# Matching a set mean nearest-neighbour distance across crystals of space group R-3m that contain antimony

This entry searches 16 crystals of space group R-3m that contain antimony for a mean nearest-neighbour distance of 2.5185 Å. A deviation of 0.0500 Å is accepted. Each candidate is calculated in turn with MACE-MPA-0 in MACE.

The following table lists each candidate with its mean atomic mass.

```
candidate	mean atomic mass (u)
Ga2SbP	73
Ta3Sb2	157
BiSb3	144
Na4BiSb3Se8	81
InCo4Ni2Sb	74
K5AuSb2	79
Nb3Sb2	104
PbSb2O6	61
NaSbTe2	100
AuSbTe2	143
V3Sb2	79
Li2Co3SbO8	31
MgGa2Sb2	81
LaYSb2	118
LiSbO2	40
Rb5AuSb2	108
```

The choice of candidate follows a rule for crystals of space group R-3m that contain antimony. In earlier results, a higher mean atomic mass mostly came with a larger mean nearest-neighbour distance. First, K5AuSb2 is calculated. It gives 3.2455 Å. The target is lower. Hence Li2Co3SbO8 is tried, whose mean atomic mass is lower at 31 u. Its value is 1.9583 Å. If the last two results are joined by a straight line, the target corresponds to a mean atomic mass of roughly 52 u. Among those not yet calculated, PbSb2O6 (61 u) is nearest, and the result is 2.0656 Å. The result falls short. Next comes InCo4Ni2Sb, with a higher mean atomic mass of 74 u. The calculation gives 2.5141 Å. This crystal is the one that was looked for.